Which of 14 films with (0001) faces that contain cobalt has a net spin moment per atom of 0.534 μB, within 0.060 μB? We calculate the net spin moment per atom for one candidate at a time with PBEsol in Quantum ESPRESSO.

The table below shows the density of states near the Fermi level of each candidate, as found in earlier calculations.

```
candidate        crystal structure                     film  DOS within 0.2 eV of the Fermi level (states/eV per atom)
TaCo3(0001)                      –  10 Å, Co at the surface                                                       0.87
CoRu(0001)                       –   8 Å, Co at the surface                                                       1.36
Ta5Co9Ag6(0001)                  –  10 Å, Ag at the surface                                                       0.66
FeCo2(0001)                      –  12 Å, Co at the surface                                                       1.22
Co2Ni(0001)              CdI2 type                   18.0 Å                                                       1.08
Ta5Al6Co9(0001)                  –  10 Å, Al at the surface                                                       0.79
CoIrRu(0001)                     –  13 Å, Co at the surface                                                       1.26
TiCoO3(0001)                   R-3                   13.8 Å                                                       0.70
Co2Cu5(0001)                     –  14 Å, Co at the surface                                                       0.74
CoRh2Si2(0001)                   –  10 Å, Co at the surface                                                       0.78
Co3Si(0001)               P6_3/mmc                    5.9 Å                                                       1.23
FeCoPd(0001)                     –  12 Å, Pd at the surface                                                       0.83
CoNi3(0001)               P6_3/mmc                    8.0 Å                                                       1.37
Co3Ir2(0001)                     –  10 Å, Ir at the surface                                                       1.06
```

A guide for films with (0001) faces that contain cobalt: when the density of states near the Fermi level is higher, the net spin moment per atom is mostly larger. Earlier results show this.

1. First comes CoIrRu(0001), with a result of 0.626 μB.
2. The value is too high. Next comes FeCo2(0001), whose density of states near the Fermi level is lower, at 1.22 states/eV per atom. It gives 1.952 μB.
3. The result for FeCo2(0001) went the wrong way. The density of states near the Fermi level does not fully control the result. The search continues. We need to come down, so we choose Ta5Co9Ag6(0001), whose density of states near the Fermi level is lower, at 0.66 states/eV per atom. This gives 0.102 μB.
4. Assuming a straight line through the last two results, the target lies at a density of states near the Fermi level of about 0.79 states/eV per atom. We pick Ta5Al6Co9(0001), whose density of states near the Fermi level of 0.79 states/eV per atom is closest, and get 0.061 μB.
5. With Ta5Al6Co9(0001), the value moved away from the target. So the density of states near the Fermi level does not settle the result by itself. We keep searching. Since the value is too low, the next candidate has a higher density of states near the Fermi level. That is Co3Ir2(0001), with 1.06 states/eV per atom. Its result is 1.102 μB.
6. A straight line through the last two results puts the target at a density of states near the Fermi level of about 0.91 states/eV per atom. The closest remaining candidate is TaCo3(0001), at 0.87 states/eV per atom. It gives 0.543 μB.

That matches the target of 0.534 μB. The search ends here.